**Crystals that contain phosphorus with a given elastic constant C11**

Which of 11 crystals that contain phosphorus has an elastic constant C11 of 40.4 GPa, within 6.0 GPa? The elastic constant C11 is calculated for one candidate at a time with HSE06 in the unnamed plane-wave code.

From earlier calculations, the candidates have the following volumes per atom.

| candidate | structure | volume per atom (Å³) |
|---|---|---|
| Al3CuP2Se2 | P-4m2 | 21.2 |
| Ga2CuPSe2 | I-4m2 | 21.5 |
| GaRh5P | P4/mmm | 13.7 |
| Ta6As5P | P-62m | 16.9 |
| Na3P | ReO3 type | 41.1 |
| AlB2SbP2 | P3m1 | 16.7 |
| Sr2NiCuP2 | P-6m2 | 20.3 |
| GaPd5P | P4/mmm | 14.7 |
| Ga2CuPS2 | I-4m2 | 19.5 |
| Al3CuP2S2 | P-4m2 | 19.6 |
| Al3CuP2Te2 | P-4m2 | 23.8 |

Among crystals that contain phosphorus, a larger volume per atom has mostly gone with a lower elastic constant C11 in earlier results. The choice of candidates follows this rule.

For Ta6As5P, the first candidate, the elastic constant C11 comes out as 279.6 GPa.

To lower the result, Na3P, with a larger volume per atom of 41.1 Å³, is calculated next: 42.1 GPa.

This meets the target of 40.4 GPa within the tolerance, so the crystal is the one looked for.